The question here is at which pressure the mean nearest-neighbour distance of Y2GaInO6 (R3) reaches 2.021 Å, within 0.003 Å. I answered it with r2SCAN calculations in VASP 6.6.1. Only a fixed set of settings could be run, namely 0, 4, 8, 12 and 16 GPa.

At 0 GPa, the first calculation yielded 2.080 Å. It is known that pressure usually brings the atoms closer together. Because the current value was too high, this pointed to 8 GPa as the next setting, and the run there gave 2.047 Å. The last two runs, joined by a straight line, point to about 14.3 GPa. I therefore calculated at 16 GPa and obtained 2.019 Å. This falls within the tolerance, and the search was complete.